The task is to find the pressure at which the minimum direct gap of GaN (zinc blende) reaches 2.00 eV, to within 0.01 eV. Calculations with PBE in Quantum ESPRESSO 7.5 are used to answer it. Relaxed structures from PBEsol served as the starting point for these calculations. Only the settings 0, 2, 4, 6 and 8 GPa are available for calculation.

We began at 0 GPa, which gives 1.80 eV. Because the first setting was at the edge of the range and its value was too low, the remaining settings all lie in one direction. 4 GPa follows and returns 1.94 eV. A straight line through the last two runs suggests 5.7 GPa. The nearest setting that can be used is 6 GPa, giving 2.00 eV. That lies within tolerance, and no further runs are needed.